Calculations with vdW-DF-cx in SIESTA were run one candidate at a time to find which of 9 crystals with the rock-salt structure gives a Young's modulus of 69 GPa within 10 GPa. The volume per atom of each candidate was already known from earlier calculations and is listed below.

| candidate | volume per atom (Å³) |
|---|---|
| CdTe | 27.6 |
| ScN | 11.3 |
| HfN | 11.5 |
| TiN | 9.4 |
| MgTe | 26.6 |
| CaS | 22.7 |
| SnTe | 32.2 |
| PbS | 26.5 |
| LuS | 19.0 |

The choice was guided by earlier results for crystals with the rock-salt structure, among which a larger volume per atom mostly went with a lower Young's modulus. A first calculation for ScN returned 391 GPa. The value was above the target. MgTe followed, with a larger volume per atom of 26.6 Å³, and yielded 82 GPa. The last two results, joined by a straight line, indicated a volume per atom of roughly 27.2 Å³. The next candidate was CdTe (27.6 Å³), giving 66 GPa. This crystal satisfied the criterion, and the search was closed.